### Matching a prescribed density within a set of crystals that contain carbon

Among 11 crystals that contain carbon, the aim is to find one with a density of 11.26 g/cm³, within 0.30 g/cm³, calculating one candidate at a time with rev-vdW-DF2 in CP2K 2026.2. For all candidates, the known mean atomic mass is given in the following table.

| candidate | mean atomic mass (u) |
|---|---|
| Ta3C2 (P-3m1) | 113.37 |
| H3CCl (P2_1/c) | 10.10 |
| Hf2TaNb2C5 (C2/m) | 78.38 |
| HfSi4Ge2C3 (R3m) | 47.21 |
| Ta2Nb4C3 (P-3m1) | 85.51 |
| Zr2AlC (P6_3/mmc) | 55.36 |
| TiVCN (R3m) | 31.21 |
| ZrTa2C3 (P-3m1) | 81.53 |
| Si3Ge2Pb3C4 (P3m1) | 74.93 |
| V2WMo2C5 (R-3m) | 53.77 |
| Ge2SnC (R3m) | 69.00 |

Earlier results for crystals that contain carbon show that those with a higher mean atomic mass mostly have a higher density. This guides the choice among the candidates. With ZrTa2C3 as the first candidate, the result is 11.62 g/cm³. Next comes Hf2TaNb2C5, chosen for its lower mean atomic mass of 78.38 u because the last result was too high, and it yields 11.29 g/cm³. This crystal is therefore the one that was sought.